Selecting one of the crystals of space group I4/mmm by its density

To find which of 10 crystals of space group I4/mmm has a density of 7.76 g/cm³ within 0.30 g/cm³, candidates are calculated one at a time with PBE+D3(BJ) in VASP 6.6.1.

The candidates and their known mean atomic mass are as follows:

```
candidate  mean atomic mass (u)
Br                           80
Ga3Sb                        83
PbSe                        143
Al                           27
Cu                           64
Sb                          122
Rb                           85
Tl                          204
Sc                           45
P2Se2O                       47
```

In earlier results for crystals of space group I4/mmm, mean atomic mass and density have mostly risen together, a higher mean atomic mass going with a higher density. This helps decide which candidate to try.

The search starts with Ga3Sb, whose density comes out as 6.58 g/cm³.

Since the value is too low, the search turns to a higher mean atomic mass, choosing Rb (85 u). It gives 1.65 g/cm³.

The result for Rb moved away from the target, against the rule of thumb, so the mean atomic mass is not all that counts. The search continues. To bring the value up, a crystal with a higher mean atomic mass is chosen: Tl, at 204 u. It gives 11.60 g/cm³.

A straight line through the last two results puts the target at a mean atomic mass of about 158 u. Among the crystals left, PbSe comes nearest, at 143 u, and gives 8.23 g/cm³.

On a straight line through the two latest results, the target corresponds to a mean atomic mass near 134 u. Next is Sb, the closest of those left at 122 u. It gives 7.71 g/cm³.

This crystal is the one that was looked for, so the search ends after five runs.